# Picking one crystal from films with (11-20) faces by its ionisation energy

Using PBE in GPAW 26.7.0, candidates from 12 films with (11-20) faces are calculated in turn to find an ionisation energy of 4.800 eV, within 0.090 eV. Geometries come from an earlier relaxation with PBEsol.

From earlier calculations, band gap for each candidate is as follows.

| candidate | crystal structure | film | band gap (eV) |
|---|---|---|---|
| Zn2TeS(11-20) | R3m | 4.0 Å | 2.938 |
| Ga2In2AsP2N(11-20) | – | 8 Å, N at the surface | 0.998 |
| SnPbSeS(11-20) | R3m | 8.4 Å | 0.932 |
| CsBrF6(11-20) | R-3 | 4.0 Å | 3.728 |
| ScAgS2(11-20) | R3m | 7.4 Å | 1.665 |
| Zn2Cd2S3O(11-20) | – | 8 Å, O at the surface | 1.834 |
| Al3Ga2B5N10(11-20) | – | 7 Å, Ga at the surface | 2.024 |
| HgSnN2(11-20) | R3m | 3.6 Å | 0.888 |
| MgZn2Te3(11-20) | P3m1 | 8.7 Å | 2.094 |
| Si(11-20) | P6_3/mmc | 11.5 Å, H-capped | 1.165 |
| Al2PN(11-20) | P3m1 | 6.9 Å | 1.554 |
| LiTaO3(11-20) | R3c | 10.3 Å | 3.484 |

Among films with (11-20) faces, a larger band gap has mostly gone with a higher ionisation energy in earlier results, so that guides which candidate to try.

SnPbSeS(11-20) is calculated first and gives 4.449 eV. Since the value is too low, Si(11-20) is tried next for its larger band gap of 1.165 eV. It gives 4.652 eV. Following a straight line through the last two results, a band gap of about 1.335 eV should fit. Al2PN(11-20), with 1.554 eV, is the nearest remaining and gives 5.290 eV. Nothing found after three runs. Going by the results and the search rule, the band gap sought lies between 1.165 eV and 1.554 eV. No remaining candidate sits in that interval. The nearest result was that of Si(11-20), 4.652 eV.